Which of the crystals of space group R3m has the wanted elastic constant C11

We are looking for an elastic constant C11 of 47.97 GPa, within 10.00 GPa, among 10 crystals of space group R3m. The elastic constant C11 is calculated for one crystal at a time, with PET-OMat-S+D3(BJ) in UPET 0.3.1. Earlier calculations give the volume per atom for each candidate, as listed here.

| candidate | volume per atom (Å³) |
|---|---|
| GaInSe3 | 25.395 |
| InTe | 35.228 |
| LiYNCl | 15.774 |
| TiSiC2 | 11.640 |
| SnPbAs2 | 33.816 |
| Mg2AsBr | 27.898 |
| ZnSiN2 | 10.490 |
| Ga2In3Sb2As3 | 28.727 |
| GeSnAs2 | 29.482 |
| BiSbSe3 | 27.368 |

Among crystals of space group R3m, a larger volume per atom has mostly gone with a lower elastic constant C11 in earlier results, which tells us where to look. As a first try we take TiSiC2. The calculated elastic constant C11 is 327.57 GPa. That's above the target. Next is InTe, whose volume per atom is larger at 35.228 Å³, and it gives 50.78 GPa. This crystal fits the target, and the search is done.